The task: find, among 14 crystals of three elements, a crystal whose mean nearest-neighbour distance comes within 0.03 Å of 2.06 Å. VASP computes one candidate after the other with rSCAN.

The search can draw on the mean atomic mass, known for all candidates and listed below.

| candidate | mean atomic mass (u) |
|---|---|
| Tl3AsS3 (R3m) | 112.0 |
| LaLuN2 (P4/mmm) | 85.5 |
| TaSn2B (P3m1) | 107.3 |
| Si6SnC (P-42m) | 37.4 |
| Al2CuAg (P-6m2) | 56.3 |
| AlGa2N3 (P-3m1) | 34.7 |
| Ti2SiGe (Cmmm) | 49.1 |
| NaTaN2 (R-3m) | 58.0 |
| GaAlN2 (Pmn2_1) | 31.2 |
| Nb5MoN6 (P-6m2) | 53.7 |
| MoSi3C4 (P3m1) | 28.5 |
| CrW7N8 (P3m1) | 90.7 |
| WMo2Si6 (C222) | 60.5 |
| MnInCo2 (Heusler) | 71.9 |

The search draws on a trend in earlier results for crystals of three elements. Those with a higher mean atomic mass mostly show a larger mean nearest-neighbour distance.

NaTaN2 goes first, with a mean nearest-neighbour distance of 2.20 Å. To bring the value down, we try Ti2SiGe, with a mean atomic mass of 49.1 u, which is lower. It returns 2.60 Å. The result for Ti2SiGe moves away from the target, against the rule of thumb, so the mean atomic mass is not all that counts. The search continues. To bring the value down, we try MoSi3C4, with a mean atomic mass of 28.5 u, which is lower. It returns 1.90 Å. The last two results, joined by a straight line, suggest a mean atomic mass of about 33.2 u. Among those left, AlGa2N3 (34.7 u) fits best. Its result is 2.07 Å. With that, the search finds its crystal and ends.